At which pressure does the mean nearest-neighbour distance of Mo (bcc) reach 2.700 Å, within 0.001 Å? We answer this with PBEsol calculations in Quantum ESPRESSO. Only the settings 0, 2.5, 5 and 7.5 GPa are available, so the search is limited to these values.

The first run, at 5 GPa, gives 2.693 Å. Because pressure usually brings the atoms closer together and the current value is too low, the next setting to try is 0 GPa. This yields 2.708 Å.

A linear estimate based on the last two runs gives 2.7 GPa. Next is 2.5 GPa, the closest available setting, with a result of 2.700 Å. This is within the tolerance, so the search ends here.